Calculations with PBEsol in VASP determine which biaxial strain in the (001) plane brings the mean nearest-neighbour distance of Zr4HfO10 (I4/mmm) to 2.179 Å, within 0.001 Å. The available settings are restricted to -2.25, -1.5, -0.75 and 0 %.

The first run, at -1.5 %, gives 2.171 Å. With the result too low, the search turns to the side indicated by physics: stretching a crystal usually moves its atoms apart. Accordingly, 0 % is run next and returns 2.188 Å.

A straight line through the last two runs reaches the target at about -0.79 %. The nearest available setting is -0.75 %, which gives 2.179 Å. This meets the target of 2.179 Å within the tolerance, and the search is complete after three runs.

The table that follows summarizes every run, in the order in which it was made.

| strain (%) | mean nearest-neighbour distance (Å) |
|---|---|
| -1.5 | 2.171 |
| 0 | 2.188 |
| -0.75 | 2.179 |